Selecting among films that contain phosphorus by work function

Goal: a work function of 3.726 eV, within 0.050 eV, among 13 films that contain phosphorus. Candidates are run singly with PBEsol in Quantum ESPRESSO 7.5.

The candidates and their mean nearest-neighbour distances, from earlier calculations:

```
candidate          crystal structure                     film  mean nearest-neighbour distance (Å)
FeCo2WP2(100)                 Pmn2_1                    7.2 Å                               2.2284
LaP(001)                   rock salt                   12.0 Å                               2.9209
In2SbP(11-20)                   R-3m                    7.9 Å                               2.7161
Ta3Mo3P2N4(10-10)                  –    7 Å, P at the surface                               2.1843
LaRu2P2(101)                  I4/mmm                    3.8 Å                               2.4142
Ga5Sb2P3(110)                      –  10 Å, Sb at the surface                               2.3708
NbP(11-20)                   WC type                    8.2 Å                               2.4717
WP(001)                         Pnma                    6.2 Å                               2.4394
SrCo2P2(101)                  I4/mmm                    3.5 Å                               2.3034
Ba2Sr2P2O(100)                I4/mmm                    7.2 Å                               2.7647
AlGaBP3(010)                    Imm2                    5.4 Å                               2.1640
TaP4(101)                     P4/mmm                    8.1 Å                               2.2470
Ta2Nb2PN3(10-10)                   –   10 Å, P at the surface                               2.2180
```

Earlier results for films that contain phosphorus show that those with a larger mean nearest-neighbour distance mostly have a smaller work function. This guides the choice of the next candidate.

First run: FeCo2WP2(100), giving 4.889 eV.

In2SbP(11-20) follows, chosen for its larger mean nearest-neighbour distance of 2.7161 Å. Result: 4.553 eV.

The result is above target. Next is LaP(001), with a larger mean nearest-neighbour distance of 2.9209 Å, giving 3.700 eV.

The target is met within the tolerance, and this crystal ends the search.